This search goes through 10 crystals that contain yttrium, calculating the effective electron mass of each in turn with PBEsol in VASP, until one reaches 0.42 mₑ within 0.01 mₑ. Earlier calculations give the band gap of each candidate:

| candidate | band gap (eV) |
|---|---|
| YZrNO2 (Pmma) | 0.9 |
| RbYS2 (R-3m) | 2.2 |
| LaYAl2O6 (R3) | 4.0 |
| YAl2GaN4 (I4/mmm) | 1.7 |
| YCuSeO (R3m) | 0.9 |
| PaYO4 (I4_1/amd) | 3.0 |
| CsYSe2 (R-3m) | 1.7 |
| YHf2InO7 (C2) | 3.4 |
| YAl2GaN4 (Pmmm) | 1.7 |
| YScGa2N4 (Pm) | 1.7 |

The choice is guided by earlier results for crystals that contain yttrium: where the band gap is larger, the effective electron mass is mostly larger too. The first candidate is YHf2InO7, and its effective electron mass comes out as 0.55 mₑ. That is too high, so a crystal with a smaller band gap is next: PaYO4, whose band gap is 3.0 eV. It gives 2.00 mₑ. The result for PaYO4 moved away from the target, against the rule of thumb, so band gap is not all that counts. The search goes on. With the value too high, YZrNO2 is tried next for its smaller band gap of 0.9 eV. Result: 0.42 mₑ. This crystal is the one sought, matching 0.42 mₑ. The search ends after three runs.